The biaxial strain in the (100) plane is adjusted until the mean nearest-neighbour distance of ZnCd2Se2S (Cm) lies within 0.001 Å of 2.538 Å. Each run uses SevenNet-0 as implemented in SevenNet 0.13.0. The available runs cover the settings -2, -1, 0, +1 and +2 %. No other setting can be run.

A first calculation is made at -2 %. It yields 2.519 Å. The value obtained so far was too low. It is known that stretching a crystal usually moves its atoms apart. The next run therefore used -1 %, on the side this points to. It gave 2.526 Å. A straight line through the last two runs reaches the target at about +0.7 %. The nearest available setting is +1 %, which gives 2.539 Å. This value is within the tolerance. The search ends after three runs.